Which share of Ge replaced by Sn gives Si5Ge3 (Amm2) a Debye temperature of 415.8 K, within 7.0 K? Runs with PET-OMat-S in UPET 0.3.1 settle it. Calculations can be done at 0, 33.3, 66.7 and 100 % and at no other setting.

Starting at 0 % gives 468.9 K.

Starting at the extreme setting left a value that is too high. Every remaining setting lies on one side. The next run uses 33.3 % and gives 411.8 K. This meets the target of 415.8 K within the tolerance, and the search ends after two runs.